Our goal is a crystal with an effective electron mass of 0.96 mₑ, allowing 0.03 mₑ either way. There are 12 crystals of space group P-42m to choose from, and each calculation, done with PBE in Quantum ESPRESSO 7.5, covers one of them.

For each candidate, the band gap is known from earlier calculations and is shown in the table.

```
candidate     band gap (eV)
MgZn2CdSe4              1.2
ZrHf3O8                 4.5
Mg3Cd3P4                0.3
GaInB2N4                1.8
Zr2HfSnO8               3.8
Al2GaBAs4               0.5
NaLiTiCu2Se4            1.3
YGa6InN8                1.2
Al5Ga2InN8              2.4
ScGa6InN8               1.5
Y2GaInN4                0.5
Al2GaInP4               1.4
```

To choose the next candidate, we use a trend from earlier results for crystals of space group P-42m: where the band gap is larger, the effective electron mass is mostly larger too.

Our first calculation is for Y2GaInN4, and it gives an effective electron mass of 0.21 mₑ. Since the result is too low, GaInB2N4 comes next. Its band gap of 1.8 eV is larger. The calculation gives 0.26 mₑ. This is too low, so a crystal with a larger band gap is chosen next: Zr2HfSnO8, with a band gap of 3.8 eV. It gives 0.88 mₑ. Drawing a straight line through the last two points, we expect the target near a band gap of 4.1 eV. The closest candidate left is ZrHf3O8, at 4.5 eV. Its result is 0.97 mₑ. That matches the target of 0.96 mₑ, so the search ends with this crystal.